# The band gap of HfO2 (I4_1/amd) as a function of biaxial strain in the (001) plane

For HfO2 (I4_1/amd), we search for the biaxial strain in the (001) plane that gives a band gap of 6.96 eV within 0.02 eV. The runs use PBE0@PBE in GPAW 26.7.0. The crystal structures were relaxed with PBE beforehand. Calculations are available only at -3, -2, -1 and 0 %.

The search begins at -3 %, with a result of 7.39 eV. The search began at an end of the available settings. That result exceeds the target. The next candidate is -2 %, on the only side left. It yields 7.24 eV.

A straight line through the last two runs reaches the target at about -0.1 %. The nearest available setting is 0 %. It gives 6.97 eV. This value is close enough to 6.96 eV. The search is complete after three runs.

Below, the runs appear in the order in which they were carried out.

| strain (%) | band gap (eV) |
|---|---|
| -3 | 7.39 |
| -2 | 7.24 |
| 0 | 6.97 |